## Tuning the density of MgCd2SnO4 (P4mm) through the pressure

Using PET-MAD-S 1.6 in UPET 0.3.1, we search for the pressure that gives MgCd2SnO4 (P4mm) a density of 6.875 g/cm³, within 0.050 g/cm³. At settings other than 0, 2.5, 5, 7.5 and 10 GPa, no runs could be done.

Starting at 0 GPa gives a value of 6.109 g/cm³. Up to this point the value was too low. It is known that pressure raises the density, so the search moved to 5 GPa and obtained 6.666 g/cm³. A linear estimate from the last two runs puts the target at about 6.9 GPa, so the next run is at 7.5 GPa, the nearest setting available. It gives 6.888 g/cm³. This is within the tolerance, so the search ended after three runs.